Target: a band gap of 1.796 eV (tolerance 0.010 eV) for Ba2Bi2O5 (P2_1/c), adjusted through the pressure. Method: PBEsol, VASP. Calculations are available only at 0, 1.5, 3 and 4.5 GPa.

The initial calculation at 0 GPa yields 1.904 eV. A value that is too high at the very end of the range leaves only the settings on one side to be tried, and the search accordingly moved to 3 GPa, where the result was 1.710 eV.

From a straight line through the previous two runs, the target is expected at about 1.7 GPa. The next run was therefore made at 1.5 GPa and gives 1.802 eV. The result agrees with the target of 1.796 eV within the tolerance, so no further runs were made.